### Volume per atom of ZnGeN2 (R3m) as a function of strain along [0001] under uniaxial stress

The strain along [0001] under uniaxial stress at which the volume per atom of ZnGeN2 (R3m) comes to 11.422 Å³, within 0.010 Å³, is sought. Calculations were performed with PBEsol in GPAW 26.7.0. No settings other than -2, -1, 0, +1 and +2 % were considered in the calculations.

First, a run at +2 % is performed, giving 11.688 Å³. The next run used 0 %, which gave 11.550 Å³. This setting was chosen on the side indicated by physics, since stretching a crystal usually gives it more volume and the preceding value was too high. The last two runs, joined by a straight line, place the target at about -1.9 %. At -2 %, the nearest setting available, 11.419 Å³ is obtained. This value lies within the tolerance, so the search was concluded after three runs.